# The number of layers at which WTe2 (P6_3/mmc) reaches the target band gap

For WTe2 (P6_3/mmc), the band gap is to be brought to 1.054 eV, within 0.009 eV, by varying the number of layers. Calculations with optB88-vdW in VASP 6.6.1 supply the values. The geometries come from an earlier relaxation with rev-vdW-DF2. Runs can be performed at 1, 2, 3 and 4 layers and at no other settings.

Starting at 3 layers, the calculation returns 0.972 eV. A second point is needed, as the first is too low and says nothing about the trend. At 4 layers the value is 0.924 eV. The last step went the wrong way. The next run is therefore at 2 layers, on the other side, and gives 1.053 eV. With the target at 1.054 eV, the result falls within the tolerance. The search therefore stops.